### Screening crystals that contain vanadium for a wanted mean nearest-neighbour distance

Goal: find, among 13 crystals that contain vanadium, a crystal whose mean nearest-neighbour distance is 2.620 Å give or take 0.030 Å. Method: PET-OMAD-S, code: UPET, one crystal per run. For every candidate we already know the mean atomic mass. It is listed below.

| candidate | mean atomic mass (u) |
|---|---|
| TaVO5 (Cmmm) | 44.6 |
| VW4Si10 (I4/mmm) | 71.1 |
| V2SiC (P4/mmm) | 35.5 |
| VW2 (Fmmm) | 139.5 |
| V2AlGaO8 (P-1) | 27.2 |
| V2Sn (I4/mmm) | 73.5 |
| Ti2TaVSi4 (Pmmm) | 55.0 |
| VMoC2 (R-3m) | 42.7 |
| Hf2Ta3V3C8 (Pm) | 71.8 |
| V2O5 (I4/mmm) | 26.0 |
| Ti2NbVSi4 (Pmmm) | 44.0 |
| Sc2NbVSi4 (Pm) | 43.3 |
| TaVB4 (Immm) | 45.9 |

For crystals that contain vanadium, earlier results show a mean nearest-neighbour distance that is mostly larger where the mean atomic mass is higher. We let this guide which candidate to try. First up is VW4Si10, with a result of 2.565 Å. To bring the value up we choose a higher mean atomic mass: V2Sn has 73.5 u and gives 2.631 Å. That is close enough to 2.620 Å, and this crystal is the one we were after.